For Hf4TiC2N3 (R3m), the strain along [0001] under uniaxial stress is sought at which the mean nearest-neighbour distance equals 2.2228 Å to within 0.0004 Å. The runs use PBEsol in the unnamed plane-wave code. Calculations can be done at -1.5, -0.75, 0, +0.75 and +1.5 % and at no other setting.

Starting at 0 %, the result is 2.2270 Å. It is known that stretching a crystal usually moves its atoms apart. With the current value too high, the search continues at -1.5 %, which yields 2.2230 Å. This agrees with 2.2228 Å to within the tolerance, and the search is complete.